The question is at which share of Zr replaced by Nb the density of states near the Fermi level of ZrB2 (P6/mmm) equals 0.266 states/eV per atom, to within 0.010 states/eV per atom. It is answered by PBE calculations carried out in the unnamed code. Runs are available only at the following settings: 0, 25, 50, 75 and 100 %.

Starting at 0 %, the result is 0.092 states/eV per atom. The initial run, at the outermost available setting, gave a value that is too low. One side of the range is left. 50 % is tried next and yields 0.262 states/eV per atom. The result agrees with the target of 0.266 states/eV per atom within the tolerance. The search is complete after two runs.